# Longitudinal speed of sound across crystals of three elements: finding a match to the target

The aim is to find, among 11 crystals of three elements, a crystal whose longitudinal speed of sound is 8.6 km/s to within 0.2 km/s. Each candidate is calculated in turn with PBE using VASP 6.6.1.

From earlier calculations, the mean nearest-neighbour distance of each candidate is already known:

```
candidate          mean nearest-neighbour distance (Å)
Ti2Si3C5 (R3m)                                   1.925
Hf2CdAg (P4mm)                                   2.989
Ge4Te3S (Pm-3m)                                  2.948
HfTiB4 (Immm)                                    2.004
MgCd2Se3 (P6_3mc)                                2.641
Hf3SnO8 (P-43m)                                  2.073
Zn4Se3S (Pm-3m)                                  2.654
Si2N2O (Cmc2_1)                                  1.677
BaNa2S2 (P-3m1)                                  2.909
La3PbC (Pm-3m)                                   2.838
SiGe5N8 (F-43m)                                  1.899
```

Since earlier results for crystals of three elements show that a larger mean nearest-neighbour distance mostly comes with a lower longitudinal speed of sound, that relation is used to decide which candidate to try.

Starting with MgCd2Se3, the calculation gives 3.7 km/s. Being too low, this calls for a candidate with a mean nearest-neighbour distance that is smaller. Si2N2O, at 1.677 Å, gives 9.7 km/s. A straight line through the last two results puts the target at a mean nearest-neighbour distance of about 1.854 Å. Of the remaining candidates, SiGe5N8 comes closest at 1.899 Å, and it gives 8.7 km/s. This is the crystal we were looking for, so the search stops here.